**Searching among crystals of space group R3 for a prescribed band gap**

There are 8 crystals of space group R3 to choose from, and the aim is a band gap of 3.34 eV, within 0.10 eV. Each candidate's band gap is computed separately at the PBEsol level in VASP. Earlier calculations give the mean nearest-neighbour distance of each candidate, as listed in the table below.

```
candidate   mean nearest-neighbour distance (Å)
TaNb5P6                                   2.401
Ru2BiAsO6                                 2.035
CaMgSn2O6                                 2.078
Ti2CdNiO6                                 1.927
YAlGa2O6                                  1.953
BaHfFe2O6                                 2.021
ScGa2InSe6                                2.573
AlGa3O6                                   1.908
```

Which candidate to try is decided with reference to crystals of space group R3, for which earlier work shows that a larger mean nearest-neighbour distance is mostly accompanied by a smaller band gap.

1. For Ru2BiAsO6, the first crystal calculated, the band gap is 0.00 eV.
2. Being too low, the result points towards a smaller mean nearest-neighbour distance. The choice falls on Ti2CdNiO6 (1.927 Å), which gives 1.16 eV.
3. To raise the result, a candidate with a smaller mean nearest-neighbour distance is needed, and AlGa3O6 (1.908 Å) is calculated next, giving 3.29 eV.

This is the crystal that was sought, and the search ends after three runs.